## Target volume per atom of Zn2BrN (Pnma): scan over biaxial strain in the (100) plane

The aim was to find the biaxial strain in the (100) plane at which the volume per atom of Zn2BrN (Pnma) reached 17.589 Å³, within 0.050 Å³. This was answered with MACE-MPA-0+D3(BJ) calculations in MACE. Runs were possible only at the following settings: -2.4, -1.2, 0, +1.2 and +2.4 %.

A first run at 0 % gave 18.066 Å³. With the value so far too high, the search moved to the side indicated by the physics, because stretching a crystal usually gives it more volume. The run at -2.4 % gave 17.566 Å³. With this the target was reached within the tolerance. The search took two runs in total.